We want to find, among 13 crystals of three elements, a crystal with a minimum direct gap of 3.066 eV, allowing 0.100 eV either way. The minimum direct gap is calculated one candidate after another with PBE in SIESTA 5.4.2. The calculations were done on structures relaxed beforehand with a separate method, PBEsol. We begin with the mean atomic mass, already known for each candidate and collected in the table.

| candidate | mean atomic mass (u) |
|---|---|
| GaIn4P5 (Imm2) | 68.4 |
| Si3CO8 (C2/m) | 18.7 |
| Si5SnC6 (Cm) | 27.6 |
| BiFeO3 (R3c) | 62.6 |
| Hf3SiO8 (C2/m) | 57.6 |
| Li8ZrO6 (R-3) | 16.2 |
| LiAg3O2 (Ibam) | 60.4 |
| ZrGeO4 (Cmmm) | 38.0 |
| NaNbO3 (Cmcm) | 32.8 |
| AlAuO2 (R-3m) | 64.0 |
| Ca3BN3 (P4/mmm) | 24.7 |
| TiMnO3 (R-3) | 30.2 |
| Ru4Si3Ge (R3) | 70.1 |

For crystals of three elements, earlier results indicate that mean atomic mass and minimum direct gap mostly run against each other. A higher mean atomic mass tends to mean a smaller value of minimum direct gap, and we let this steer the search.

The search opens with BiFeO3, whose minimum direct gap is 1.042 eV. That falls short, so we pick a candidate with a lower mean atomic mass, namely TiMnO3 (30.2 u), which yields 1.386 eV. Since the result is too low, we choose Si3CO8, whose mean atomic mass of 18.7 u is lower. The calculation gives 3.045 eV. The result meets the condition, so this is the crystal sought, found after three runs.